Which biaxial strain in the (100) plane gives Na2PtH4 (I4/mmm) the band gap we want

Here's the question. At what biaxial strain in the (100) plane does the band gap of Na2PtH4 (I4/mmm) reach 2.12 eV, within 0.01 eV? We answer it with PBE calculations in SIESTA 5.4.2. One thing to know: the crystal structures came from an earlier relaxation with PBEsol. The choices are -3, -1.5, 0, +1.5 and +3 %. Those are the only settings we can run.

Let's begin at 0 %. We get 2.14 eV. The value is too high. To see which way it moves, we need a second run. At +1.5 % it's 2.11 eV. That is within the tolerance. We stop here. For exactly 2.12 eV, interpolation between the runs gives about +1.00 %.